This search goes through 9 crystals of space group P6_3mc to find one with a band gap of 1.5 eV, within 0.1 eV. The band gap is calculated with PBE+D3(BJ) in CP2K, one candidate at a time. From earlier calculations we already know the mean nearest-neighbour distance of each candidate. The table lists them.

| candidate | mean nearest-neighbour distance (Å) |
|---|---|
| Ga2InAs3 | 2.501 |
| AlGa2Sb3 | 2.665 |
| AlGa2Bi3 | 2.761 |
| AlGa2P3 | 2.361 |
| AlGa2N3 | 1.925 |
| AlGa2As3 | 2.461 |
| Ga2InSb3 | 2.704 |
| BiTeCl | 3.011 |
| ZnTe | 2.644 |

Here a trend helps: among crystals of space group P6_3mc, a larger mean nearest-neighbour distance mostly goes with a smaller band gap, according to earlier results. This guides which candidate to try next. The first candidate is Ga2InAs3, and its band gap comes out as 0.0 eV. Because the result is too low, we choose AlGa2P3, whose mean nearest-neighbour distance of 2.361 Å is smaller. Its result is 1.5 eV. Here we have found the crystal we wanted, after two runs.